### Selecting a crystal by formation energy from crystals of space group Immm

Which of 9 crystals of space group Immm has a formation energy of -2.4652 eV/atom, within 0.1000 eV/atom? We calculate the formation energy for one candidate at a time with LDA in GPAW. The following table lists the mean nearest-neighbour distance for each candidate, taken from earlier calculations.

```
candidate  mean nearest-neighbour distance (Å)
FeNi4                                   2.4223
TiGeO4                                  1.8106
Li9BiSb2                                2.7771
SiGe3O8                                 1.8226
MgAg2                                   2.8129
TiNb2C3                                 2.1697
VPt2                                    2.6532
Al2Ni                                   2.4987
GaSb                                    2.8019
```

Among crystals of space group Immm, a larger mean nearest-neighbour distance mostly goes with a higher formation energy, according to earlier results. The search uses this to choose among the candidates.

1. A calculation on FeNi4 opens the search and returns -0.0276 eV/atom.
2. To bring the result down toward the target, we choose a smaller mean nearest-neighbour distance: TiGeO4 with 1.8106 Å, giving -2.5813 eV/atom.
3. Joining the last two results by a straight line gives a mean nearest-neighbour distance of roughly 1.8384 Å. We take SiGe3O8 (1.8226 Å), the nearest candidate left, and obtain -2.2797 eV/atom.

After three runs, the search stops without a crystal that meets the target of -2.4652 eV/atom. The trend in the results and the guiding rule point to mean nearest-neighbour distance between 1.8106 Å and 1.8226 Å. No remaining candidate lies in that interval. TiGeO4 comes closest, with -2.5813 eV/atom.